### Controlling the density of Zn2Sn3O8 (C2/m) by pressure

At what pressure does the density of Zn2Sn3O8 (C2/m) reach 6.54 g/cm³ within 0.01 g/cm³? Runs with PBEsol in VASP 6.6.1 settle this. Calculations are available only at 0, 1.5, 3 and 4.5 GPa, so the answer must be chosen from these settings.

Starting at 1.5 GPa gives 6.39 g/cm³. It is known that pressure raises the density. The present value is too low, so the search moves to 3 GPa and obtains 6.47 g/cm³. From a linear estimate based on the last two runs, the target should lie near 4.3 GPa. The run at 4.5 GPa, the nearest available setting, gives 6.54 g/cm³. The target of 6.54 g/cm³ is thereby reached within the tolerance, after three runs in total.